# Finding the share of Cl replaced by I that gives LiCl (rock salt) a chosen volume per atom

This search looks for the share of Cl replaced by I at which the volume per atom of LiCl (rock salt) equals 21.57 Å³, to within 0.50 Å³. All runs are done with PBEsol in SIESTA. The available settings are 0, 25, 50, 75 and 100 %, and no others can be run.

At 100 %, the first value is 26.14 Å³. The first run used a setting at one end of the range, and its result was too high. Only settings on one side of it remain. The next run uses 75 % and gives 24.13 Å³. A straight line through the last two points crosses the target at about 43 %. Of the available settings, 50 % is nearest. It gives 21.86 Å³. That meets the target within the tolerance, so the search finishes with three runs.

For reference, the runs described so far are listed below in their original order.

| share replaced (%) | volume per atom (Å³) |
|---|---|
| 100 | 26.14 |
| 75 | 24.13 |
| 50 | 21.86 |